### Finding the strain along [100] under uniaxial stress that gives TiNbVN3 (Imm2) a chosen maximum atomic spin moment

The question is which strain along [100] under uniaxial stress brings the maximum atomic spin moment of TiNbVN3 (Imm2) to 0.76 μB, within 0.01 μB. Calculations with PBE in VASP answer it. The available settings are -1.5, 0, +1.5 and +3 %. No others can be run.

At +1.5 %, the first result is 0.79 μB. The value is too high, and one run gives no direction. So the next run is at +3 %. It gives 0.89 μB. The result moved away from the target. So the search turns to 0 %, on the opposite side. The result is 0.76 μB. The result lies within the tolerance. No further runs are needed.